Searching crystals of two elements for a chosen density

Which of these 11 crystals of two elements reaches a density of 6.2 g/cm³? A miss of up to 0.5 g/cm³ is allowed. We compute the density of one candidate after another, using revPBE in SIESTA.

The known values of mean atomic mass for the candidates are as follows.

```
candidate	structure	mean atomic mass (u)
ZrO2	rutile	41
AlRh	CsCl type	65
AgPt	R-3m	151
BeSe	zinc blende	44
TiO2	P3_121	27
NbW2	CdI2 type	154
YNi2	cubic Laves	69
TiPt	CsCl type	121
SiC	zinc blende	20
NbRe2	CdI2 type	155
TaC	rock salt	96
```

Among crystals of two elements, a higher mean atomic mass mostly goes with a higher density. We use this to choose the next candidate. The first candidate is SiC. Its density comes out at 3.1 g/cm³. The value falls short. We choose BeSe next, since its mean atomic mass, 44 u, is higher. It gives 4.2 g/cm³. Drawing a straight line through the last two results suggests a mean atomic mass of about 88 u. Next is TaC, which comes nearest with 96 u. It returns 14.2 g/cm³. A straight line through the last two results puts the target at a mean atomic mass of about 54 u. Of the candidates left, AlRh comes nearest, at 65 u, and it gave 7.9 g/cm³. No match, then. The mean atomic mass of the wanted crystal ought to lie between 44 u and 65 u. That follows from the results and from the rule that guided the search. Yet none of the remaining candidates has a mean atomic mass in that range. The best result was for AlRh: 7.9 g/cm³.